Calculations with LDA in VASP were used to find the pressure at which the density of CoGe (P2_13) is 9.395 g/cm³, within 0.020 g/cm³. There are no runs outside 0, 2, 4, 6 and 8 GPa, so intermediate settings cannot be checked.

Starting at 0 GPa gives 9.312 g/cm³. Current result: too low. Pressure raises the density, so the correction points one way, and 2 GPa is the next run. It gives 9.405 g/cm³. That is within the tolerance of the target, so the search stops here after two runs.